## Elastic constant C13 of InAlN2 (R3m) as a function of biaxial strain in the (0001) plane

For InAlN2 (R3m), we look for the biaxial strain in the (0001) plane at which the elastic constant C13 equals 95 GPa within a tolerance of 1 GPa. The answer is found by running PBEsol calculations in Quantum ESPRESSO at several settings. Because runs are possible only at -1, -0.5, 0, +0.5 and +1 %, any setting outside this list lies beyond what the data set can address.

The first run, at 0 %, gives 89 GPa. This is too low, and a single run does not show which way to move, so a second run is made at +0.5 %, which gives 86 GPa.

From a straight line through the previous two points, the target should lie at about −1.00 %. The run at −1 %, the closest setting available, returns 95 GPa. That result lies close enough to the target of 95 GPa, and no further runs were needed.